## NiSi3P4 (I-42m): finding the right pressure for a target mean nearest-neighbour distance

Take NiSi3P4 (I-42m). Which pressure gives it a mean nearest-neighbour distance of 2.2120 Å, to within 0.0020 Å? We'll find out by running PBE in CP2K 2026.2. The choices are 0, 2, 4 and 6 GPa. Those are the only settings we can run.

First run: 6 GPa. Result: 2.1748 Å. Right now we are too low. Here is the physics: pressure usually brings the atoms closer together. That points to 4 GPa. The result is 2.1858 Å. A linear estimate from the last two runs says about −0.8 GPa. Closest available is 0 GPa. It gives 2.2106 Å. This one is within the tolerance. So we are finished. It took three runs.